Runs with AM05 in SIESTA were carried out on YTaO4 (P-4m2) to find the pressure that gives a lattice parameter c of 5.2758 Å, within 0.0080 Å. The choice of setting is confined to 0, 3, 6 and 12 GPa, as runs cannot be performed anywhere else.

A first run was made at 0 GPa, giving 5.3564 Å. With the value so far being too high, the search is moved towards 3 GPa, because pressure usually shortens the lattice parameters. This run gives 5.3110 Å. A linear estimate from the last two runs places the target near 5.3 GPa. The closest available setting is 6 GPa, where 5.2738 Å was obtained. As the target is reached within the tolerance, the search is stopped. Three runs were made in all.